### Adjusting the biaxial strain in the (11-20) plane to bring Hf3TaNb2C6 (P-3m1) to a target in-plane stress

At what biaxial strain in the (11-20) plane does the in-plane stress of Hf3TaNb2C6 (P-3m1) reach -13.8 GPa, within 1.0 GPa? To be settled by PET-MAD-S 1.6 calculations in UPET. We are restricted to -2.4, -1.2, +1.2 and +2.4 %. Any other setting cannot be run.

Began at +1.2 % and got 6.1 GPa. The result is too high, and more stretching needs more tensile stress. Moved to -2.4 % accordingly, which gives -13.7 GPa. That meets the target of -13.8 GPa within tolerance. No further runs needed.